A c-axis phonon-limited resistivity at 300 K of 12.7 μΩ cm, within 0.2 μΩ cm, was sought for IrO2 (rutile) by varying the biaxial strain in the (001) plane. All runs were performed with PBEsol in the unnamed code. Runs are restricted to the settings -2.4, -1.2, 0, +1.2 and +2.4 %.

The search was begun at 0 %, where 11.3 μΩ cm was obtained.

As the value was too low and the direction of change was not yet known, a second run was made at +1.2 %. It gave 12.6 μΩ cm.

The value agrees with the target of 12.7 μΩ cm within the tolerance, and the search was therefore stopped after two runs.